## Reaching a chosen band gap in GaN (wurtzite) by adjusting the biaxial strain in the (11-20) plane

The target is a band gap of 1.897 eV (within 0.030 eV) for GaN (wurtzite). Calculations with PBE+D3 in SIESTA locate the required biaxial strain in the (11-20) plane. We considered exclusively the values -1.5, 0, +1.5 and +3 %.

At 0 %, the initial calculation yields 1.795 eV. The value falls short of the target. Since a single run gives no direction, we try −1.5 % next, obtaining 1.904 eV. Since this matches the target of 1.897 eV within the tolerance, no further runs are needed. Exactly 1.897 eV corresponds, by interpolation, to roughly −1.40 %.